Among 12 crystals that contain tin, we search for one with an effective hole mass of 1.46 mₑ, within 0.07 mₑ, calculating each candidate in turn with LAK in VASP.

Earlier work has calculated the minimum direct gap for all candidates. The table lists them.

| candidate | minimum direct gap (eV) |
|---|---|
| MgSnO2 (P2_1/m) | 3.0 |
| SnPbB2O6 (R-3) | 4.8 |
| TaSn2BiO6 (R-3) | 2.4 |
| ZrGe2SnO6 (P4/mmm) | 2.0 |
| Si5Sn (I-4m2) | 0.8 |
| ZrGe2SnO6 (R3m) | 3.1 |
| SiSnC2 (R3m) | 2.8 |
| Sn2Bi2O7 (Fd-3m) | 3.7 |
| ZnGa2SnN4 (Pm) | 0.8 |
| HfSi2SnO8 (Immm) | 3.6 |
| GeSnO4 (P-42_1m) | 1.9 |
| HfTiSn2O6 (Amm2) | 2.3 |

Earlier data on crystals that contain tin suggest that the minimum direct gap and the effective hole mass rise together: a larger minimum direct gap mostly comes with a larger effective hole mass. The choice of candidates follows this.

For SnPbB2O6, the first candidate, the calculation returns 1.94 mₑ. That is too high, so we pick a crystal with a smaller minimum direct gap: Sn2Bi2O7, with 3.7 eV. It gives 3.52 mₑ. Against expectation, Sn2Bi2O7 takes the result further from the target. The minimum direct gap clearly does not settle everything, and the search goes on. To bring the value down, we try Si5Sn, with a minimum direct gap of 0.8 eV, which is smaller. It returns 0.21 mₑ. A linear estimate from the last two results points to a minimum direct gap near 1.9 eV. The closest candidate left is GeSnO4, at 1.9 eV, which yields 1.51 mₑ. This is the crystal the search is after, found after four runs.